**A search of crystals of three elements for a given formation energy**

The question in this section is which of 13 crystals of three elements has a formation energy of -1.52 eV/atom, to within 0.09 eV/atom. The formation energy was calculated one candidate at a time with SevenNet-l3i5 in SevenNet 0.13.0. The table below lists the mean nearest-neighbour distance of each candidate, taken from earlier calculations.

```
candidate          mean nearest-neighbour distance (Å)
ZnSnO3 (C2/m)                                     2.01
LuAsO3 (R-3c)                                     1.98
CdSiP2 (P-4m2)                                    2.36
B4P3N (P-43m)                                     1.77
W2Si3Ge (Amm2)                                    2.64
Li2Ge2O5 (Ccc2)                                   1.80
MgZnO2 (R3m)                                      2.00
CoRu2Sn (Heusler)                                 2.67
CdFe2Ru (Heusler)                                 2.67
ZrTiS4 (P2_1/m)                                   2.50
Nb3V3As2 (R32)                                    2.55
BaPbO3 (Imma)                                     2.31
Fe2Co2Ni (R3m)                                    2.47
```

For crystals of three elements, earlier results suggest that a larger mean nearest-neighbour distance usually goes with a higher formation energy. This trend helped to decide which candidate to try next.

I began with CoRu2Sn, which gives 0.11 eV/atom. Since the result is too high, I moved to ZnSnO3, whose mean nearest-neighbour distance is smaller at 2.01 Å, and this gives -1.51 eV/atom. As this falls within the tolerance, this crystal is the one sought, and no further crystals were examined.